Finding the biaxial strain in the (0001) plane that gives CaZn2Sb2 (P-3m1) a target volume per atom

Which biaxial strain in the (0001) plane brings the volume per atom of CaZn2Sb2 (P-3m1) to 25.988 Å³, within 0.070 Å³? Calculations with r2SCAN in the unnamed plane-wave code can answer this. Runs are possible at -2, -1, 0, +1 and +2 % and at no other settings.

At 0 %, the calculation gives 25.492 Å³.

Because stretching a crystal usually gives it more volume, and the current value is too low, the appropriate next step is +1 %. The run there gives 25.827 Å³.

The direction was correct but the step too short, so I went on to +2 %, which gave 26.157 Å³.

This concludes the search without success. The results for +1 % and +2 % lie on either side of the target of 25.988 Å³, and no setting exists between them, but both miss the tolerance. Closest is +1 %, which gives 25.827 Å³. Linear interpolation puts the target at approximately +1.5 %.